Finding the biaxial strain in the (010) plane that gives WMo4As3P2 (Cm) a chosen volume per atom

The question here is at which biaxial strain in the (010) plane the volume per atom of WMo4As3P2 (Cm) reaches 15.647 Å³, within 0.040 Å³. I answered it with PBE calculations in VASP 6.6.1. The set of possible settings is -2, -1, 0, +1 and +2 %, and no others can be run.

A first run is made at −2 %. It gives 15.335 Å³. So far the result is too low. Since stretching a crystal usually gives it more volume, the next setting should be −1 %. The run with −1 % gives 15.491 Å³.

The last two runs define a straight line. This line reaches the target at roughly 0.0 %. The run at the nearest setting, 0 %, gives 15.661 Å³. This result is within the tolerance of the target. The search ends here.